# Locating a wanted density of states near the Fermi level among films with (110) faces

Among 12 films with (110) faces, one with a density of states near the Fermi level of 0.76 states/eV per atom within 0.02 states/eV per atom is the goal. We compute the density of states near the Fermi level candidate by candidate with r2SCAN in VASP 6.6.1. Earlier calculations supply the mean nearest-neighbour distance for all candidates, and the table below lists them.

| candidate | crystal structure | film | mean nearest-neighbour distance (Å) |
|---|---|---|---|
| NbRh(110) | P4/mmm | 4.0 Å | 2.656 |
| ZrTi2CN2(110) | I4mm | 4.4 Å | 2.083 |
| HfTiN2(110) | P4/mmm | 4.4 Å | 2.122 |
| LiGa2Ir(110) | Heusler | 4.3 Å | 2.534 |
| TaC(110) | zinc blende | 10.2 Å | 2.043 |
| Zr2AsN(110) | P4/mmm | 5.0 Å | 2.305 |
| AlRu2W(110) | Heusler | 10.7 Å | 2.569 |
| TiVCN(110) | P4/mmm | 4.1 Å | 2.001 |
| W3Mo4(110) | C2/m | 12.9 Å | 2.645 |
| AlPt(110) | CsCl type | 4.3 Å | 2.596 |
| LiPb(110) | – | 10 Å, Pb at the surface | 2.975 |
| LaSe(110) | rock salt | 10.6 Å | 2.986 |

The search draws on a trend among films with (110) faces: in earlier results, those with a larger mean nearest-neighbour distance mostly show a higher density of states near the Fermi level. The search starts with AlPt(110), whose density of states near the Fermi level comes out at 0.55 states/eV per atom. The value lies below the target, and LiPb(110), with a larger mean nearest-neighbour distance of 2.975 Å, comes next. The calculation yields 0.43 states/eV per atom. For LiPb(110), the value moves the wrong way despite its mean nearest-neighbour distance, which shows the limits of the rule of thumb. The search continues. To raise the result, the next candidate is LaSe(110), whose mean nearest-neighbour distance of 2.986 Å is larger. It gives 0.75 states/eV per atom. This crystal fits the target of 0.76 states/eV per atom, and the search concludes after three runs in total.